Finding a crystal with a set band gap among crystals of 5 elements

This part of the report searches 12 crystals of 5 elements for one with a band gap of 2.999 eV, within 0.100 eV, and the band gap of each candidate is calculated in turn with HSE06 in VASP. Before these calculations, the structures of the crystals had been relaxed with a different method, PBE. Each candidate is listed below together with its mean atomic mass, which was known in advance.

| candidate | mean atomic mass (u) |
|---|---|
| Zn4Hg4Te3SeS4 (P3m1) | 103 |
| KScHfSnO6 (Pm) | 48 |
| BaCaZrTiO6 (F-43m) | 41 |
| BaScAlB2O7 (R3) | 29 |
| BaNaTiBiO6 (F-43m) | 51 |
| ZrHfTiGeO8 (P2) | 43 |
| SrCaZrTiO6 (I-4) | 36 |
| NaTaAgSbO6 (R3) | 53 |
| Li2MnFeAs2O8 (Pmc2_1) | 29 |
| KMg2Zn2AsO3 (Amm2) | 38 |
| SrZrTiPbO6 (Pmm2) | 53 |
| Ga4Tl4TeSe6S (Amm2) | 108 |

The choice of candidates was guided by earlier results for crystals of 5 elements, which show that those with a higher mean atomic mass mostly have a smaller band gap. The search begins with KMg2Zn2AsO3, for which the calculation gives 1.375 eV. Since the result is too low, I chose a crystal with a lower mean atomic mass next, namely BaScAlB2O7 (29 u), and it gives 6.091 eV. According to a straight line through the last two results, a mean atomic mass of about 35 u should meet the target. The closest of the remaining crystals is SrCaZrTiO6, with 36 u, which gives 4.304 eV. Because none of the untried candidates has a mean atomic mass between 36 u and 38 u, which is where the results and the search rule place the wanted crystal, we stopped after three runs. The closest value belonged to SrCaZrTiO6, namely 4.304 eV.